Which of 14 films with (010) faces has an electron affinity of 4.4 eV, within 0.1 eV? To answer this, the electron affinity is calculated candidate by candidate at the LDA level using GPAW. The calculations employ structures relaxed in advance with PBEsol.

For each candidate, the band gap is already available from earlier calculations and is reported below.

```
candidate,crystal structure,film,band gap (eV)
SnS(010),Pnma,6.0 Å,0.7
PbCl2(010),Pnma,9.0 Å,3.3
BiSI(010),Pnma,8.3 Å,1.8
In4Te3O3(010),Cm,6.3 Å,0.5
MgSnO2(010),P2_1/m,7.0 Å,1.7
AlBAsN(010),Cm,6.6 Å,0.9
SrF2(010),Pnma,3.8 Å,6.9
AgBiO2(010),C2/m,5.3 Å,1.3
ZrHfO4(010),–,"10 Å, O at the surface",3.3
Al3InAs4(010),Cm,8.2 Å,1.1
Si2GeN4(010),P2_1/m,6.0 Å,1.6
CsInSe3(010),P2_1/c,11.8 Å,1.5
ZnBeTeS(010),Cm,5.8 Å,1.8
Al2GaSb3(010),Imm2,13.0 Å,0.6
```

The choice of candidates is guided by the observation, from earlier results for films with (010) faces, that a larger band gap tends to coincide with a smaller electron affinity.

1. We begin with In4Te3O3(010), for which the electron affinity is 5.1 eV.
2. The result is above the target, so BiSI(010), with a larger band gap of 1.8 eV, is calculated next and gives 4.4 eV.

The target is reproduced within the tolerance, and this crystal is accordingly selected.